# Which pressure gives Bi (R-3m) the wanted volume per atom

I looked for the pressure that brings the volume per atom of Bi (R-3m) to 33.02 Å³, within 0.20 Å³, using SevenNet-l3i5 in SevenNet and trying one setting after another. I should add that I can only run the calculations at 0, 1.5, 3, 4.5 and 6 GPa and at nothing in between.

My starting point was 0 GPa, and the result there was 36.91 Å³.
The value so far was too high, and since pressure lowers the volume per atom, the next setting had to lie on the side that corrects this. I chose 3 GPa, which gave 34.42 Å³.
A straight line through the last two runs reaches the target at about 4.7 GPa, and the nearest setting available is 4.5 GPa, which gave 33.38 Å³.
Going on in the same direction, to 6 GPa, seemed the natural next step, since the last one had not gone far enough. The result there was 32.45 Å³.
The search ended without a match. The target of 33.02 Å³ lies between the results for the neighbouring settings 4.5 GPa and 6 GPa, but neither comes within the tolerance. 4.5 GPa is the closer one, giving 33.38 Å³. Interpolating linearly between the two, the target would be reached at about 5.1 GPa.